Here I looked for the pressure that gives Ni3Ge (Cu3Au type) a minimum optical phonon frequency of 178.58 cm⁻¹, allowing a deviation of 1.00 cm⁻¹. All runs used PBEsol in the unnamed code. Since the calculations can only be done at 0, 4, 8 and 12 GPa, the question really comes down to which of these settings gets closest.

Starting at 0 GPa, the value is 171.47 cm⁻¹. Starting at an extreme setting has a useful consequence here: the value was too low, so every remaining candidate lies on the same side. The next run used 4 GPa and returned 178.77 cm⁻¹. That is close enough to 178.58 cm⁻¹, so no further runs were needed. By interpolation between the runs, the setting for exactly 178.58 cm⁻¹ is about 3.90 GPa.